## Screening crystals of space group Fd-3m for a crystal with a given mean nearest-neighbour distance

The task is to pick, from 9 crystals of space group Fd-3m, a crystal with a mean nearest-neighbour distance of 1.78 Å within 0.02 Å. We calculate the mean nearest-neighbour distance with LDA in Quantum ESPRESSO, one candidate at a time.

The following table gives the known mean atomic mass for every candidate.

| candidate | mean atomic mass (u) |
|---|---|
| RbCr2O6 | 31.7 |
| RbNb2O6 | 40.8 |
| Co | 58.9 |
| Si3N4 | 20.0 |
| Ge3N4 | 39.1 |
| Sn3N4 | 58.9 |
| In2Ge2O7 | 44.3 |
| TiO2 | 26.6 |
| CdAg | 110.1 |

Since earlier results for crystals of space group Fd-3m show that a higher mean atomic mass mostly goes with a larger mean nearest-neighbour distance, this trend serves as a guide in the search.

A first calculation for CdAg yields a mean nearest-neighbour distance of 2.83 Å. Since the result is too high, we move to TiO2, whose mean atomic mass of 26.6 u is lower. Its result is 1.79 Å. That settles the search: this crystal is the one that was looked for.